### Crystals that contain zinc: a search on shear modulus

There are 11 crystals that contain zinc to choose from. We want one whose shear modulus is 13.31 GPa, to within 2.00 GPa. The shear modulus is calculated for each candidate in turn, with SevenNet 0.13.0 at the SevenNet-0 level.

For each candidate, the volume per atom is known from earlier calculations. The table lists these values.

```
candidate     structure  volume per atom (Å³)
ZnInNiSb           P3m1                  19.6
ZnIn6GeN8          P3m1                  15.0
Zn4CdO5           I-4m2                  13.2
MgZnHgTe3            Cm                  33.5
MgZn4O5           I-4m2                  12.4
Mg4Zn3NiO8         P3m1                  12.2
HfZn2       cubic Laves                  16.6
Zn2Al3InO8           Cm                  10.8
MgHfZnSnO6           R3                  11.7
ZnSiO3             Pnma                   8.6
ZrZn2Cu3          P-3m1                  14.6
```

For crystals that contain zinc, earlier results link volume per atom and shear modulus. As the volume per atom rises, the shear modulus usually falls. The choice follows that link. The search begins with ZrZn2Cu3, which gives 29.36 GPa. Too high. We move to a larger volume per atom and try ZnInNiSb (19.6 Å³). The result is 13.22 GPa. This crystal matches the target within the tolerance. The search is done.